Among 16 crystals that contain potassium, one with a Debye temperature of 645 K, within 20 K, is to be found. Candidates are calculated one by one with MACE-MPA-0 in MACE. The table below lists the volume per atom for each candidate, taken from earlier calculations.

```
candidate  structure  volume per atom (Å³)
KSrZrNbO6     P4/nmm                 14.13
KFe2S6         Fd-3m                 20.14
KLaHf2O6      P4/mmm                 14.02
K2HfRuO6       Fm-3m                 13.11
K2TaI6         Fm-3m                 42.08
K2BaS2         P-3m1                 33.29
K2SrSb2O7     I4/mmm                 15.02
K2BiSbO6          R3                 16.86
KBaNbSnO6      F-43m                 13.98
KLaTi2O6       Fm-3m                 12.09
KSbO2           R-3m                 17.32
KYHf2O6        Fm-3m                 13.84
KVO2          P4/mmm                 13.08
KYSn2O6        Fm-3m                 13.47
KZr2AlO6       Fm-3m                 14.68
KSrZrNbO6   P4_2/mmc                 14.11
```

Earlier calculations on crystals that contain potassium show that the Debye temperature mostly decreases as the volume per atom increases. This rule, which we apply only to crystals that contain potassium, guides the choice.

For the first candidate, K2SrSb2O7, we obtain a Debye temperature of 420 K. The result is below the target. The next candidate should have a smaller volume per atom, so we take KLaTi2O6 (12.09 Å³) and obtain 657 K. The result fits the target of 645 K, so this is the crystal we wanted. In all, the search took two runs.